## Which of the crystals that contain sodium has the wanted longitudinal speed of sound

We seek, among 12 crystals that contain sodium, one with a longitudinal speed of sound of 5.13 km/s (tolerance 0.10 km/s). Candidates are calculated one by one with MACE-MPA-0 in MACE.

The candidates are listed below with their mean atomic mass, which is known beforehand.

| candidate | structure | mean atomic mass (u) |
|---|---|---|
| Na7AgB4O10 | P1 | 21.46 |
| NaGa2AgSe4 | I-4 | 73.27 |
| NaSn3 | Cu3Au type | 94.78 |
| NaLiIr2O4 | P2/m | 59.80 |
| NaSb | P4/mmm | 72.38 |
| NaHfCu3Se4 | P-43m | 78.67 |
| Na2SnBiAsS6 | P3 | 58.27 |
| Na2NbSbO6 | R-3 | 35.66 |
| NaLiAl2Se4 | C222_1 | 49.97 |
| NaLiFe4O6 | P-3m1 | 29.11 |
| NaTi2BiO6 | P4/mmm | 42.37 |
| Na2TeO4 | Cmcm | 33.94 |

For crystals that contain sodium, earlier results show the longitudinal speed of sound is mostly lower where the mean atomic mass is higher. That points the way. Candidate 1 is NaHfCu3Se4, with a longitudinal speed of sound of 3.30 km/s. The result is too low, so a crystal with a lower mean atomic mass comes next: NaLiAl2Se4, with a mean atomic mass of 49.97 u. It gives 3.51 km/s. Below target, so the next candidate has a lower mean atomic mass. This is Na7AgB4O10, at 21.46 u, giving 5.16 km/s. This is the crystal we were looking for, so the search ends here.